Calculations with PBE in VASP were made, one candidate at a time, to find which of 13 films that contain oxygen reached an ionisation energy of 7.4 eV, within 0.1 eV.

The mean nearest-neighbour distance of each candidate was already known from earlier calculations and is listed below.

| candidate | crystal structure | film | mean nearest-neighbour distance (Å) |
|---|---|---|---|
| Al2O3(0001) | R-3c | 8.8 Å | 1.8067 |
| In2Si2O7(110) | C2/m | 5.2 Å | 1.7361 |
| Al2Ga2SiO8(001) | C2/m | 7.5 Å | 1.8138 |
| AlNO4(100) | I-4 | 4.6 Å | 1.4146 |
| Mg2ZnCdO4(11-20) | P3m1 | 5.1 Å | 1.9564 |
| ScGaO3(100) | C2/m | 12.7 Å | 1.9049 |
| BaLaGaO4(100) | I4mm | 4.0 Å | 2.1574 |
| NaNO2(010) | Imm2 | 11.0 Å | 1.5561 |
| Ba2YNbO6(110) | Fm-3m | 12.0 Å | 2.1652 |
| AlGaO3(001) | C2/m | 22.4 Å | 1.8512 |
| NbVO5(100) | Pmn2_1 | 7.4 Å | 1.7391 |
| InCu3O2(0001) | R-3m | 9.8 Å | 1.9458 |
| SiCO4(010) | – | 8 Å, O at the surface | 1.4126 |

In selecting candidates, I relied on the trend found earlier for films that contain oxygen: those with a larger mean nearest-neighbour distance mostly showed a lower ionisation energy.

First, NaNO2(010) was calculated, with a result of 6.3 eV. As the result lay below the target, SiCO4(010) was taken next for its smaller mean nearest-neighbour distance of 1.4126 Å, and it gave 8.5 eV. A straight line through the last two results gave about 1.4844 Å for the mean nearest-neighbour distance at the target. The candidate left closest to this was AlNO4(100), at 1.4146 Å, and it gave 7.7 eV. No candidate was found to meet the requirement. From the computed values and the search rule, the mean nearest-neighbour distance of the wanted crystal was expected to lie between 1.4146 Å and 1.5561 Å. None of the candidates not yet calculated fell there. The best result remained 7.7 eV, obtained for AlNO4(100), after three runs in total.